To find which of 11 films with (010) faces had a minimum direct gap of 0.52 eV (tolerance 0.07 eV), I calculated the minimum direct gap candidate by candidate using VASP 6.6.1 with PBE.

For each candidate, the mean nearest-neighbour distance from earlier calculations is shown in the table.

```
candidate        crystal structure    film  mean nearest-neighbour distance (Å)
BiSb3Te4S2(010)                 Cm   6.3 Å                               2.7046
Ga3InAs4(010)                   Cm   8.3 Å                               2.4880
LiSbSe2(010)                    Cm   8.6 Å                               2.5874
Nb2O5(010)                    Pmmn  13.0 Å                               1.8654
Zn3HgS4(010)                    Cm   3.9 Å                               2.2969
GaIn2AsP2(010)                Imm2   6.2 Å                               2.5168
Al2GaP3(010)                    Cc  11.7 Å                               2.3582
ZnSb(010)                     Pbca   3.9 Å                               2.5860
In3SbAsP(010)                 Imm2   4.4 Å                               2.6099
Al4GaSb4As(010)                 Cm   4.3 Å                               2.5601
Sc2GaN3(010)                  Immm   6.8 Å                               2.1864
```

In earlier results for films with (010) faces, the minimum direct gap was mostly smaller when the mean nearest-neighbour distance was larger, which I used to pick the next candidate. My first pick was ZnSb(010), with a result of 1.27 eV. The result was above the target, so the next candidate needed a larger mean nearest-neighbour distance. I chose BiSb3Te4S2(010) (2.7046 Å), which gave 0.22 eV. From a linear estimate based on the last two results, the target corresponded to a mean nearest-neighbour distance of roughly 2.6707 Å. The closest remaining candidate was In3SbAsP(010), at 2.6099 Å, which gave 0.96 eV. After three runs, I stopped the search with nothing found. The target was 0.52 eV. The results and the search rule put the wanted mean nearest-neighbour distance between 2.6099 Å and 2.7046 Å, and no candidate left untried had a mean nearest-neighbour distance there. The nearest we got was BiSb3Te4S2(010), with 0.22 eV.